The task here is to find, among 10 crystals of space group P-43m that contain tin, a crystal whose band gap is 0.379 eV within 0.070 eV. Each candidate is calculated in turn with PBEsol in Quantum ESPRESSO 7.5. The table below lists the volume per atom of each candidate, as known from earlier calculations.

| candidate | volume per atom (Å³) |
|---|---|
| GeSn4C3 | 18.7 |
| Si5Sn3 | 25.0 |
| Si3Ge4Sn | 22.9 |
| ZrSn3C4 | 16.0 |
| Si3SnC4 | 11.6 |
| CdSn3Te4 | 41.7 |
| SiSn7 | 32.8 |
| Sn3P4 | 24.1 |
| Sn7C | 29.2 |
| Hf3SnO8 | 11.0 |

Earlier results for crystals of space group P-43m that contain tin show that those with a larger volume per atom mostly have a smaller band gap. We use this to guide the choice among the candidates.

Our first calculation is for Sn3P4, and the result is 0.589 eV. Too high. Following the rule of thumb, we move to a larger volume per atom and calculate Si5Sn3 (25.0 Å³), which gives 0.424 eV. Since the result falls within the tolerance, the search ends with this crystal.